## The density of TiMo (Cmmm) as a function of pressure

The aim is to find the pressure at which the density of TiMo (Cmmm) reaches 7.824 g/cm³, within 0.030 g/cm³. This is determined by a series of PET-OMat-S calculations in UPET. Calculations are available only at the following settings: 0, 4, 8, 12 and 16 GPa.

A first calculation is made at 0 GPa and returns 7.489 g/cm³. The result up to this point is too low. Given that pressure raises the density, the setting 8 GPa is examined next. It gives 7.819 g/cm³. With this result inside the tolerance, the search is complete after two runs.